Setting the density of SiC (zinc blende) through the biaxial strain in the (110) plane

At what biaxial strain in the (110) plane does the density of SiC (zinc blende) come to 3.34 g/cm³, within 0.01 g/cm³? The runs below, done with Vashishta in LAMMPS, answer this. I should say that runs are possible at -3, -1.5, 0, +1.5 and +3 % and at nothing in between.

I started at 0 %, which gave 3.22 g/cm³. Up to now the value is too low. It is known that stretching a crystal usually lowers its density. Following that, the search moves on to -3 %, where the result is 3.34 g/cm³. With 3.34 g/cm³ at -3 %, the target is met. In all, this took two runs.